The task is to find which of 13 crystals that contain palladium reaches an elastic constant C11 of 195.79 GPa ±7.00 GPa. Candidates are run one by one with PET-OMat-S in UPET 0.3.1.

Each candidate's mean nearest-neighbour distance, from earlier calculations:

```
candidate   structure  mean nearest-neighbour distance (Å)
Fe2Pd3         I4/mmm                               2.6057
Co3Ni2Pd2         R3m                               2.5263
InPd4           P-6m2                               2.7719
Fe3Co3Pd           R3                               2.4834
AlFeCu3Pd3      P-4m2                               2.6361
InAuPd2      P4_2/mmc                               2.8102
Pd2SiGe        P4/mmm                               2.6487
ScPd5           F-43m                               2.7560
AuPd2Sn        P4/mmm                               2.8778
AgAu3Pd          P3m1                               2.7180
Ni2Pd           P-3m1                               2.5059
HfPd5           F-43m                               2.7412
CoNi2Pd2          R3m                               2.5591
```

For crystals that contain palladium, previous calculations show mean nearest-neighbour distance and elastic constant C11 mostly moving in opposite directions: a larger mean nearest-neighbour distance, a lower elastic constant C11. The choice follows from that.

1. First up: Fe3Co3Pd, giving 248.40 GPa.
2. Too high. A larger mean nearest-neighbour distance should help, so CoNi2Pd2 (2.5591 Å) comes next and yields 301.68 GPa.
3. CoNi2Pd2 breaks the rule of thumb and moves away from the target. The mean nearest-neighbour distance isn't everything. Since the value is too high, the next candidate is HfPd5, whose mean nearest-neighbour distance is larger (2.7412 Å). Result: 229.71 GPa.
4. A straight line through the last two results puts the target at a mean nearest-neighbour distance of about 2.8270 Å. Closest among those left is InAuPd2 (2.8102 Å), which gives 126.61 GPa.
5. Linear estimate: the target sits at a mean nearest-neighbour distance near 2.7639 Å. Of the remaining candidates, ScPd5 (2.7560 Å) is closest, giving 196.31 GPa.

So this one matches 195.79 GPa, and the search ends here.